**Which of the point defects in crystals that contain manganese reaches the wanted maximum gap near the Fermi level**

The aim is to find, among 10 point defects in crystals that contain manganese, one with a maximum gap near the Fermi level of 0.555 eV, within 0.040 eV. Candidates are calculated one after another with PBEsol in the unnamed code.

Earlier calculations give the distance to the site's neighbours for each candidate, as listed below.

| candidate | crystal structure | defect | mean distance to neighbours (Å) |
|---|---|---|---|
| BaLa2MnS5 | I4/mcm | Lu-doped, cell of 36 atoms | 2.8761 |
| MgMn2O8 | – | Re-doped, sheet, cell of 33 atoms | 1.7288 |
| MnCN2 | R-3m | O-doped, cell of 32 atoms | 1.2189 |
| MgMnCr4Se8 | F-43m | Co-doped, cell of 28 atoms | 2.4033 |
| MnHg2S3 | I-4m2 | Bi-doped, cell of 24 atoms | 2.7062 |
| Rb2MnCl6 | Fm-3m | I-doped, cell of 36 atoms | 2.6365 |
| MnSiN2 | Pna2_1 | Ga-doped, cell of 32 atoms | 1.9172 |
| MnCd3Te4 | Pmm2 | Bi-doped, cell of 32 atoms | 2.8011 |
| MnNiHO3 | Cmc2_1 | Au-doped, cell of 24 atoms | 2.1456 |
| MnGa2Se4 | I-4 | Ag-doped, cell of 35 atoms | 2.5828 |

Earlier results for point defects in crystals that contain manganese show that those with a larger distance to the site's neighbours mostly have a smaller maximum gap near the Fermi level. This guides the choice of the next candidate.

The first candidate is Ga-doped MnSiN2. Its maximum gap near the Fermi level comes out as 1.154 eV.

Since the value is too high, Co-doped MgMnCr4Se8 is chosen next for its larger distance to the site's neighbours, 2.4033 Å. It gives 0.242 eV.

A straight line through the last two results reaches the target at a distance to the site's neighbours near 2.2365 Å. Next is Au-doped MnNiHO3, closest at 2.1456 Å, which gives 0.492 eV.

The search ends without a match. Based on the results so far and the rule that guided the search, the wanted crystal should have a distance to the site's neighbours between 1.9172 Å and 2.1456 Å. None of the untried candidates falls in that range. The closest result was that of Au-doped MnNiHO3, at 0.492 eV.